Let us find, among 12 crystals that contain zirconium, one whose shear modulus is 76.93 GPa within 4.00 GPa. We calculate the candidates one by one with PBE in CP2K.

Earlier calculations give the formation energy for each candidate, as listed here.

```
candidate                  formation energy (eV/atom)
PbZrO3 (cubic perovskite)                     -2.4501
ZrGeO4 (Cmmm)                                 -2.3621
YZr3 (Cu3Au type)                              0.1313
ZrTaGe2 (Pmmm)                                -0.2867
ZrPbSeO2 (P4/mmm)                             -1.8472
ZrSi2GeO8 (P2/m)                              -2.3613
ZrPtGe (half-Heusler)                         -1.0191
ZrZn3 (Fm-3m)                                 -0.1486
ZrWTe8 (P422)                                 -0.2440
ZrHf3N4 (Pm-3m)                               -1.8741
ZrGeO3 (cubic perovskite)                     -2.0494
ZrNiGe (half-Heusler)                         -0.7809
```

To choose the next candidate, we use a trend from earlier results for crystals that contain zirconium: where the formation energy is higher, the shear modulus is mostly lower.

We start with ZrHf3N4, which gives 157.40 GPa.

Too high a result points to a higher formation energy, and ZrZn3, at -0.1486 eV/atom, is calculated next, yielding 25.86 GPa.

Drawing a straight line through the last two points, we expect the target near a formation energy of -0.8185 eV/atom. The closest candidate left is ZrNiGe, at -0.7809 eV/atom. Its result is 79.26 GPa.

So this crystal is the one we were looking for.